The question is at which biaxial strain in the (001) plane the density of TiTaVSi6 (P2) reaches 6.21 g/cm³, within 0.01 g/cm³. I approached it with PBEsol calculations in Quantum ESPRESSO. No settings other than -3, -2, -1 and 0 % can be used for the runs.

At 0 %, the calculation gives 6.11 g/cm³.

At this point the result is too low. It is known that stretching a crystal usually lowers its density, so the search moves to -1 %. This gives 6.21 g/cm³. This agrees with 6.21 g/cm³ within the tolerance, so no further runs are needed.